In5Sb4As (R3m): reaching a target mean nearest-neighbour distance by varying the strain along [0001] under uniaxial stress

Here I looked for the strain along [0001] under uniaxial stress that gives In5Sb4As (R3m) a mean nearest-neighbour distance of 2.7583 Å, allowing a deviation of 0.0020 Å. All runs used PBEsol in VASP. Keep in mind that we can only run the calculations at -3, -1.5, 0, +1.5 and +3 %, so the answer has to be one of those settings.

I started at 0 %, which gives 2.7647 Å.
The current result is too high, and stretching a crystal usually moves its atoms apart. Putting those two together, the next setting to try was -3 %. It gave 2.7465 Å.
A straight line through the last two runs reaches the target at about -1.1 %. The nearest setting available is -1.5 %, which gives 2.7580 Å.
This is close enough to the target of 2.7583 Å, and the search ends after three runs.